At which biaxial strain in the (001) plane does Li2CuS2 (P-4m2) attain a density of states near the Fermi level of 0.59 states/eV per atom within 0.01 states/eV per atom? I address this question with PBE in VASP 6.6.1. The settings available to me were -3, -1.5, 0, +1.5 and +3 %, and I have no results in between.

A first calculation at -3 % results in 0.45 states/eV per atom. My first result, obtained at one limit of the settings, was below the target. With only one direction left to explore, I ran 0 % next and obtained 0.59 states/eV per atom. The result agrees with 0.59 states/eV per atom within the tolerance, which concluded the search. In total I made two runs.